# Locating a prescribed volume per atom among crystals that contain copper

Which of 11 crystals that contain copper has a volume per atom of 12.22 Å³, to within 0.50 Å³? To answer this, candidates are calculated one after another with r2SCAN, using GPAW. The search can draw on the mean atomic mass, which is known for each candidate and listed below.

```
candidate   structure  mean atomic mass (u)
ScGaCu2O4       P-3m1                  38.2
In4Cu3Sn         P4mm                  96.1
CaCu2Pt3         Cmmm                 125.4
MgCd3Cu8        P-4m2                  72.5
Zr5CuSn3     P6_3/mcm                  97.3
TlCu2Te2       I4/mmm                 117.3
CaCu2GeSe4      I-42m                  69.5
MgCdCu4         I-4m2                  65.1
Al2Cu          P4/mmm                  39.2
Al5Ni4Cu         P4/m                  43.3
Cu2H3ClO3        R-3m                  23.7
```

For crystals that contain copper, a higher mean atomic mass has mostly been accompanied by a larger volume per atom in earlier results. This relation is used to direct the search.

The first candidate is MgCd3Cu8, whose volume per atom comes out as 14.32 Å³. Because the result is too high, a candidate with a lower mean atomic mass followed, namely MgCdCu4 with 65.1 u. The calculated value is 14.22 Å³. As the value is too high, the search moved to a lower mean atomic mass, taking Al5Ni4Cu (43.3 u). The outcome was 11.98 Å³. This identifies the crystal sought, and no further candidates need to be examined.